**Worked exercise: setting the minimum direct gap of BaZrCl2O2 (P4mm) through the pressure**

For BaZrCl2O2 (P4mm), the question was which pressure would bring the minimum direct gap to 4.89 eV, within 0.02 eV. Runs with GLLB-SC in GPAW 26.7.0 were made to settle it. All crystal structures had been relaxed beforehand with PBEsol. The available settings were 0, 4, 8 and 16 GPa, and no calculations were made between or beyond them.

A first run was made at 0 GPa. It gave 4.49 eV. With the first run at the end of the available range and its result too low, every remaining candidate lay on one side. We took 4 GPa next and obtained 4.55 eV. That step moved in the right direction but fell short, so we went on to 8 GPa and obtained 4.69 eV. The linear estimate from the last two runs was about 13.7 GPa. The closest setting available was 16 GPa, and it gave 4.88 eV. With the result inside the tolerance around the target of 4.89 eV, the search finished after four runs.

The following table summarises the runs in the order in which they were done.

```
pressure (GPa),minimum direct gap (eV)
0,4.49
4,4.55
8,4.69
16,4.88
```